**VSeS (P3m1): the biaxial strain in the (0001) plane that gives the wanted maximum atomic spin moment**

The biaxial strain in the (0001) plane at which the maximum atomic spin moment of VSeS (P3m1) reaches 0.694 μB, within 0.006 μB, is sought by calculations with PBE+D3(BJ) in GPAW. No settings other than -2, -1, 0, +1 and +2 % were considered in the runs.

At 0 %, the first run yields 0.750 μB. The value exceeds the target, but the direction of change cannot be told from a single run. A further run at -1 % gives 0.725 μB. A linear estimate from the last two runs places the target at about -2.2 %, so the nearest available setting, -2 %, is used. It gives 0.690 μB. With this, the tolerance is satisfied. In total, three runs were made.